The aim is the biaxial strain in its plane at which TaSe2 (single layer) has a work function of 5.34 eV, to within 0.01 eV. Calculations use PBE in VASP. The available settings are -1.2, 0, +1.2 and +2.4 %. No other setting can be run.

At 0 %, the first calculation gives 5.39 eV. The value is too high. One run gives no direction, so the next run is at +2.4 %, giving 5.47 eV. A linear estimate puts the target at roughly -1.5 %, so the next run is at -1.2 %, the closest setting. It gives 5.34 eV. That result is within the tolerance, and the search stops after three runs.